# How the biaxial strain in the (001) plane can bring SrCu2O3 (Cmmm) to a wanted density

In this section I look for the biaxial strain in the (001) plane that brings the density of SrCu2O3 (Cmmm) to 5.158 g/cm³, within 0.020 g/cm³, with calculations done in SIESTA at the RPBE level. Only the settings -3, -2, -1 and 0 % were available for the runs.

At 0 %, the first calculation gives 5.041 g/cm³. It is known that stretching a crystal usually lowers its density. As the current value was too low, this pointed towards -1 %, and that run returned 5.116 g/cm³. Drawing a straight line through the last two results, the target would be reached at about -1.6 %. The closest setting available is -2 %, and it gives 5.193 g/cm³. Neither -2 % nor -1 % meets the tolerance, although the target of 5.158 g/cm³ lies between their results and the two settings are neighbours. The closest result is 5.193 g/cm³, from -2 %. Drawing a straight line between both results gives about -1.5 % for the target.